# Reaching a target density in WAs2 (C2/m) by adjusting the biaxial strain in the (010) plane

For WAs2 (C2/m), the aim is a density of 10.891 g/cm³, within 0.010 g/cm³. The biaxial strain in the (010) plane is varied, and each setting is calculated with PET-OMat-S in UPET. Calculations are available only at -2.4, -1.6, -0.8 and 0 %.

The initial run is made at 0 % and gives 10.641 g/cm³. The value so far is too low. It is known that stretching a crystal usually lowers its density. The next run therefore uses −1.6 %, which gives 10.815 g/cm³. The last two runs define a straight line that meets the target at roughly −2.30 %. The setting −2.4 % lies closest to this. It gives 10.885 g/cm³. With this value the target is reached within the tolerance. The search is complete.